Which of 15 crystals that contain phosphorus has a volume per atom of 15.8 Å³, within 0.7 Å³? I calculated the volume per atom with MACE-MPA-0 in MACE, one candidate at a time.

Each candidate's mean atomic mass was available before the search:

| candidate | structure | mean atomic mass (u) |
|---|---|---|
| TaBi2PO8 | Cm | 63 |
| InBAsP | Pm | 58 |
| Sc2AlGaP4 | P3m1 | 39 |
| TaSbP4O10 | Pc | 37 |
| LiP2HO6 | R32 | 17 |
| LiZn4Bi2P | P4/mmm | 90 |
| SnPbP2 | P2/m | 97 |
| Al3B2As3P2 | R3m | 39 |
| Al3GaAs2P2 | Pm | 45 |
| Al3As2P | Cmc2_1 | 44 |
| LaCoPS | P4/nmm | 65 |
| Y4P2Se3 | P-6m2 | 73 |
| BPO4 | P3_121 | 18 |
| KAg2PS4 | I-42m | 52 |
| Ta2Ag2P3Cl3 | Amm2 | 78 |

For crystals that contain phosphorus, earlier results show a clear tendency: a higher mean atomic mass mostly comes with a larger volume per atom. I let this guide the choice.

First up is Y4P2Se3, with a volume per atom of 27.4 Å³. The result is above the target, so I picked TaSbP4O10, whose mean atomic mass is lower at 37 u. It gives 15.3 Å³. With this, the search is over: this crystal is the one I was after.